The search determines the biaxial strain in the (0001) plane at which the volume per atom of Sc3AlInN5 (R3m) reaches 11.051 Å³ to within 0.030 Å³, using LDA calculations in VASP 6.6.1. The computed data cover only the settings 0, +1.2, +2.4 and +3.6 %.

Initially, at 0 %, the value is 10.652 Å³.

With the current value too low, the search moves to +2.4 %, because stretching a crystal usually gives it more volume. This setting gives 11.032 Å³.

This meets the target of 11.051 Å³: at +2.4 % the value is 11.032 Å³, after two runs.